We used PySCF with PBEsol0 to work out which biaxial strain in the (001) plane gave Si (diamond) a minimum direct gap of 3.97 eV, allowing 0.01 eV either way. We did not relax the structures in these runs. That had been done beforehand with PBEsol. Only the settings -3.6, -2.4, -1.2 and 0 % are admissible for the calculations.

Our first try was at 0 %, which came out at 4.04 eV. That first run, at the outermost setting, gave a value that was too high. Nothing lay past it, so we went the other way to -1.2 %, and the result was 3.97 eV. This was close enough to 3.97 eV, so no further runs were needed.